Which of 13 crystals of space group P4/mmm has an elastic constant C44 of 39.41 GPa, within 3.00 GPa, is determined by calculating the elastic constant C44 of one candidate at a time with EAM in LAMMPS. Earlier calculations give the following values of mean nearest-neighbour distance for the candidates.

| candidate | mean nearest-neighbour distance (Å) |
|---|---|
| Fe5Co2Pd3 | 2.53 |
| AlAg | 2.86 |
| Ti2AlCu | 2.77 |
| Fe4Co5Ni | 2.45 |
| NiPt | 2.59 |
| CoCu5 | 2.54 |
| Cu2AgPt | 2.62 |
| Ta2Al5Cu | 2.67 |
| FeCo6Pt7 | 2.61 |
| FeNi6Pt | 2.49 |
| Fe6CoPt | 2.45 |
| FeCo2Cu | 2.53 |
| CuAu | 2.71 |

Within crystals of space group P4/mmm, earlier results associate a larger mean nearest-neighbour distance mostly with a lower elastic constant C44, which guides the choice. For the first candidate, FeCo2Cu, the elastic constant C44 comes out as 93.71 GPa. This is above the target, so a crystal with a larger mean nearest-neighbour distance is taken next: CuAu, with a mean nearest-neighbour distance of 2.71 Å. It gives 60.36 GPa. From the last two results, a linear estimate locates the target at a mean nearest-neighbour distance of about 2.82 Å. AlAg, at 2.86 Å, is the closest candidate left and gives 38.94 GPa. This lies within the tolerance, which identifies this crystal as the one sought.